## Shear modulus among crystals of space group C2/m

Among 8 crystals of space group C2/m, one with a shear modulus of 12.73 GPa, within 0.20 GPa, was sought. Candidates were calculated one after another with PBE+D3(BJ), using VASP.

Values of volume per atom from earlier calculations were available for all candidates and are given below.

```json
[
  {"candidate": "LiBiBr4", "volume per atom (Å³)": 29.660},
  {"candidate": "LiBiCl4", "volume per atom (Å³)": 25.600},
  {"candidate": "AgAsBr4", "volume per atom (Å³)": 28.032},
  {"candidate": "Mg2ZnCl6", "volume per atom (Å³)": 21.778},
  {"candidate": "LiAsI4", "volume per atom (Å³)": 32.269},
  {"candidate": "LiBiI4", "volume per atom (Å³)": 36.191},
  {"candidate": "GeSeS", "volume per atom (Å³)": 20.825},
  {"candidate": "MgZnBr4", "volume per atom (Å³)": 25.791}
]
```

In earlier results for crystals of space group C2/m, those with a larger volume per atom tended to have a lower shear modulus. Candidates were chosen with this in mind.

First, AgAsBr4 was taken, giving a shear modulus of 7.94 GPa. To raise the value, GeSeS was calculated next, its volume per atom being 20.825 Å³ and thus smaller. The result was 21.37 GPa. Drawing a straight line through the previous two results pointed to a volume per atom of about 25.462 Å³. Among those left, LiBiCl4 (25.600 Å³) was closest. Its result was 8.49 GPa. A candidate with a smaller volume per atom was needed because the result was too low. Mg2ZnCl6, with 21.778 Å³, gave 12.66 GPa. The crystal therefore met the requirement, and the search stopped here.